## Selecting from films that contain phosphorus by electron affinity

This search aimed to find, among 11 films that contain phosphorus, one whose electron affinity came within 0.040 eV of 3.834 eV. Each candidate was calculated in turn with PBE+D3(BJ) using SIESTA. Relaxation of the crystal structures had been carried out beforehand with PBEsol. The table below lists the band gap of the candidates, as obtained in earlier calculations.

| candidate | crystal structure | film | band gap (eV) |
|---|---|---|---|
| Al5As2P3(100) | Imm2 | 3.9 Å | 2.17 |
| GaIn4AsP4(010) | Cm | 4.1 Å | 1.77 |
| In5Sb3P2(110) | – | 12 Å, P at the surface | 0.40 |
| In6SbAs2P3(10-10) | P31m | 12.8 Å | 1.02 |
| Ga2InP3(11-20) | P3m1 | 3.9 Å | 1.88 |
| Al4Ga2Sb3P3(11-20) | – | 9 Å, P at the surface | 0.67 |
| In2AsP(11-20) | R3m | 8.5 Å | 1.25 |
| AlP(10-10) | wurtzite | 10.0 Å | 1.83 |
| Al4AsP3(010) | Cm | 5.9 Å | 0.30 |
| Ga2AsP(11-20) | P3m1 | 5.9 Å | 0.93 |
| AlIn2P3(100) | Imm2 | 8.1 Å | 1.43 |

For films that contain phosphorus, a larger band gap had mostly coincided with a smaller electron affinity in earlier results, so candidates were selected with this in mind.

For the first candidate, Al5As2P3(100), the calculation gave an electron affinity of 3.582 eV. This was too low, so a crystal with a smaller band gap was tried next: AlP(10-10), with a band gap of 1.83 eV. It gave 3.761 eV. A linear estimate from the last two results put the target near a band gap of 1.69 eV. The closest remaining candidate was GaIn4AsP4(010) (1.77 eV), which gave 3.450 eV. The calculation for GaIn4AsP4(010) did not follow the rule of thumb and led away from the target, so the band gap was not the only factor. Further candidates were then tried. As the result lay below the target, In2AsP(11-20) was taken next for its smaller band gap of 1.25 eV, and it gave 3.748 eV. From the last two results, a straight line suggested a band gap of about 1.10 eV. Among those left, In6SbAs2P3(10-10) was nearest at 1.02 eV, and its result was 3.796 eV. It was thus the crystal the search had aimed at, and no further candidates were examined.